# Which strain along [11-20] under uniaxial stress brings MgZn4S5 (R3m) to the target minimum direct gap?

This part looks for the strain along [11-20] under uniaxial stress that gives MgZn4S5 (R3m) a minimum direct gap of 2.716 eV, within 0.006 eV. All runs use r2SCAN in VASP 6.6.1. The settings we can compute are limited to -3.6, -2.4, -1.2 and 0 %.

We start at 0 %, which gives 2.830 eV.

A first run at the outermost setting gave a value that was too high. The only way to go from there is toward the other end, so we tried -2.4 % next and got 2.762 eV.

Following a straight line through the last two runs, the target falls at about -4.0 %. So the next run is at -3.6 %, the nearest available setting, giving 2.712 eV.

That is inside the tolerance for a target of 2.716 eV, so we stop after three runs.